### Mean nearest-neighbour distance of AlGa2BN4 (P-42m) as a function of biaxial strain in the (001) plane

The biaxial strain in the (001) plane giving AlGa2BN4 (P-42m) a mean nearest-neighbour distance of 1.7535 Å (within 0.0007 Å) is sought. Each run uses PET-OMat-S+D3(BJ) in UPET 0.3.1. Runs are available only at 0, +0.75, +1.5 and +2.25 %.

First run at 0 % gives 1.7443 Å.
Because stretching a crystal usually moves its atoms apart, a value that is too low calls for a step toward +0.75 %. Run at +0.75 %: 1.7489 Å.
Estimate by straight line: +1.50 %. Next run at +1.5 %: 1.7535 Å.
The result is close enough to 1.7535 Å. Search ends.